Calculations with PBEsol in VASP are used to find, among 10 films that contain bromine, a crystal with an electron affinity of 1.3 eV, within 0.1 eV. The candidates are treated one at a time.

Earlier calculations provide the mean nearest-neighbour distance for every candidate. These values are collected below.

<table>
<tr><th>candidate</th><th>crystal structure</th><th>film</th><th>mean nearest-neighbour distance (Å)</th></tr>
<tr><td>Sc2BiSeBrO3(101)</td><td>–</td><td>7 Å, Se at the surface</td><td>2.134</td></tr>
<tr><td>RbTiPBr2(11-20)</td><td>P-6m2</td><td>8.4 Å</td><td>2.632</td></tr>
<tr><td>LiBr(10-10)</td><td>wurtzite</td><td>10.7 Å</td><td>2.455</td></tr>
<tr><td>K2BrCl(11-20)</td><td>R-3m</td><td>9.0 Å</td><td>3.073</td></tr>
<tr><td>Na5Br2Cl3(001)</td><td>C2/m</td><td>12.8 Å</td><td>2.761</td></tr>
<tr><td>Na4TlBrCl4(11-20)</td><td>R-3m</td><td>8.1 Å</td><td>2.753</td></tr>
<tr><td>Cs2TiBr2Cl4(110)</td><td>Imm2</td><td>18.0 Å</td><td>2.655</td></tr>
<tr><td>CsBr(001)</td><td>rock salt</td><td>3.6 Å</td><td>3.600</td></tr>
<tr><td>Cs2SeBr6(111)</td><td>Fm-3m</td><td>18.5 Å</td><td>2.834</td></tr>
<tr><td>Na3BrCl2(110)</td><td>I4/mmm</td><td>5.7 Å</td><td>2.785</td></tr>
</table>

The choice of candidates draws on earlier results for films that contain bromine, which indicate that a larger mean nearest-neighbour distance mostly goes together with a smaller electron affinity. The search begins with Sc2BiSeBrO3(101), for which the calculation gives 3.7 eV. Since the result exceeds the target, the next candidate is chosen with a larger mean nearest-neighbour distance. This is Cs2SeBr6(111), with a mean nearest-neighbour distance of 2.834 Å, and its calculation yields 4.3 eV. The value obtained for Cs2SeBr6(111) moved in the wrong direction, indicating that the mean nearest-neighbour distance is not all that governs the result. Since the result exceeds the target, the next candidate is chosen with a larger mean nearest-neighbour distance. This is CsBr(001), with a mean nearest-neighbour distance of 3.600 Å, and its calculation yields 1.3 eV. This crystal is therefore the one that was sought, and the search ends after three runs.